**Finding the thickness of a film with (110) faces that gives SnSe2 (I-42d) a target band gap**

The aim was a band gap of 1.07 eV for SnSe2 (I-42d), to within 0.01 eV, by adjusting the thickness of a film with (110) faces. The calculations used PBE in VASP 6.6.1. It should be said that the calculations are restricted to 8.9, 13.4, 17.8 and 22.3 Å.

At 8.9 Å, the calculation gives 1.26 eV. With the first run at the end of the available range giving a value that is too high, all remaining settings lie on one side of it. Of these, 13.4 Å is tried next and gives 1.16 eV.

Going further in the same direction, at 22.3 Å, the result was 1.07 eV. This meets the target within the tolerance. The search is complete after three runs.